The lattice parameter a is to be calculated with SevenNet-0 in SevenNet, one crystal at a time, until one of 11 crystals with the rock-salt structure is found with a value of 4.7968 Å, within 0.0400 Å. For every candidate, the mean atomic mass is known in advance:

```
candidate,mean atomic mass (u)
YO,52.45
CaSe,59.52
RbF,52.23
MnS,43.50
SnS,75.38
CuCl,49.50
ZrC,51.62
InP,72.90
YS,60.48
HfGe,125.56
NaH,12.00
```

The choice of candidates is guided by a trend seen in earlier results for crystals with the rock-salt structure: where the mean atomic mass is higher, the lattice parameter a is mostly larger as well. Candidate 1 is CuCl, giving 5.1070 Å. The value is too high. We move to a lower mean atomic mass and take MnS (43.50 u), which gives 5.1266 Å. With MnS the value moved away from the target, contrary to the rule of thumb. The mean atomic mass evidently does not decide everything, and the search goes on. Because the last result exceeds the target, NaH is taken next for its lower mean atomic mass of 12.00 u. Its result is 4.8231 Å. With this the search is complete. This crystal meets the target of 4.7968 Å within the tolerance.